Finding the biaxial strain in the (001) plane that gives V3Co4NiSi4 (Pm) the wanted mean nearest-neighbour distance

The question is simple to state: what biaxial strain in the (001) plane gives V3Co4NiSi4 (Pm) a mean nearest-neighbour distance of 2.307 Å, to within 0.001 Å? Calculations with PET-OMat-S in UPET provide the answer. The settings at which I am able to carry out runs are -2.4, -1.6, -0.8 and 0 %.

The first run, at -2.4 %, gives 2.300 Å. My result is too low at this point. Since stretching a crystal usually moves its atoms apart, the next setting should be -0.8 %. It gives 2.315 Å. From the last two runs, a straight line suggests about -1.65 %. I take -1.6 %, the nearest available setting, which gives 2.308 Å. This is within the tolerance, so the search ends here.